A hunt through crystals that contain aluminium for a given minimum optical phonon frequency

Which of 10 crystals that contain aluminium has a minimum optical phonon frequency of 159.0 cm⁻¹, within 3.0 cm⁻¹? We calculate the minimum optical phonon frequency for one candidate at a time, with PET-MAD-S 1.6 in UPET. One property is known from the start: the mean atomic mass. The table lists it for every candidate.

```
candidate            mean atomic mass (u)
AlGa2AsP2 (P3m1)                    50.55
AlGa5Sb6 (C222)                     92.18
Y3AlCdS7 (P6_3)                     52.54
Al2GaIn3As3N3 (Cm)                  61.24
ScAl2GaN4 (Pm)                      28.08
AlGa3Sb2As2 (Cm)                    78.69
AlGa4BN6 (P3m1)                     33.39
AlGaIn2Sb4 (R3m)                   101.67
SrAl2 (cubic Laves)                 47.19
AlIn2SbP2 (Imm2)                    73.39
```

Earlier results for crystals that contain aluminium show a pattern. Those with a higher mean atomic mass mostly have a lower minimum optical phonon frequency. This guides the choice of the next candidate.

The first candidate is AlGa5Sb6. Its minimum optical phonon frequency comes out at 55.4 cm⁻¹. The result is below the target. We turn to a crystal with a lower mean atomic mass: ScAl2GaN4, at 28.08 u. Its result is 158.2 cm⁻¹. The result is within the tolerance of the target value. This crystal is the answer.